The share of N replaced by C at which TaNb4N5 (Amm2) has the wanted lattice parameter c

I looked for the share of N replaced by C at which the lattice parameter c of TaNb4N5 (Amm2) hits 5.134 Å (tolerance 0.008 Å), using PBE in SIESTA. Runs are only available at 0, 40, 60, 80 and 100 %.

The first run, at 40 %, gives 5.194 Å. Too high. With one point the direction is unclear, so a second run at 80 % gives 5.261 Å. Drawing a straight line through the last two results gives about 4 %. At 0 %, the closest setting, the result is 5.129 Å. That is within the tolerance, so the search stops here.